**Si3Ge2Sn (P3m1): finding the biaxial strain in the (0001) plane that gives a chosen density**

We seek the biaxial strain in the (0001) plane at which the density of Si3Ge2Sn (P3m1) comes to 4.14 g/cm³, within 0.01 g/cm³. Each run is a calculation with PBEsol in GPAW. Only the settings 0, +1.2, +2.4 and +3.6 % can be computed.

A first calculation at +3.6 % gives 3.93 g/cm³. The value so far is too low. It is known that stretching a crystal usually lowers its density. The next setting is therefore +1.2 %, on the side this points to. It gives 4.07 g/cm³.

By a linear estimate, the target lies at about 0.0 %. The closest setting we can use is 0 %, which gives 4.15 g/cm³. This lies within the tolerance. The search ends here.

All of these runs are collected in the following table. They appear in the order in which they were carried out.

| strain (%) | density (g/cm³) |
|---|---|
| 3.6 | 3.93 |
| 1.2 | 4.07 |
| 0 | 4.15 |